**A search for a wanted formation energy among crystals of space group I4/mmm that contain platinum**

The question is which of 11 crystals of space group I4/mmm that contain platinum has a formation energy of -0.67 eV/atom, within 0.03 eV/atom. The formation energy is calculated for one candidate at a time, with MACE-MPA-0 in MACE 0.3.16.

For each candidate, earlier calculations provide the volume per atom. The table collects these values.

| candidate | volume per atom (Å³) |
|---|---|
| Ni2PtSi6 | 14.5 |
| Fe12Pt2SiGe | 12.4 |
| Ga2PdPt5 | 15.3 |
| Al8Co4Ni2PtRh | 12.3 |
| FeCoNi4Pt6 | 13.6 |
| HfCo2Pt2 | 15.8 |
| Fe12PdPt3 | 13.1 |
| YPt2Si2 | 17.3 |
| CoNiPt2 | 13.5 |
| Fe2Co3Pt2 | 12.8 |
| Nb3Pt4 | 16.8 |

Within crystals of space group I4/mmm that contain platinum, crystals with a larger volume per atom mostly show a lower formation energy. This comes from earlier results. It guides which candidate we try.

The first candidate is CoNiPt2. Its formation energy comes out at -0.10 eV/atom. The value is too high. We therefore choose a crystal with a larger volume per atom. That crystal is Nb3Pt4, with 16.8 Å³. It gives -0.56 eV/atom. The result is too high. The search moves to a larger volume per atom. The next candidate is YPt2Si2, at 17.3 Å³. It yields -1.04 eV/atom. The closest result of the search was -0.56 eV/atom, found for Nb3Pt4. By the guiding rule and the values obtained, the wanted volume per atom lies between 16.8 Å³ and 17.3 Å³. None of the untried candidates reaches that range. The search ends at this point.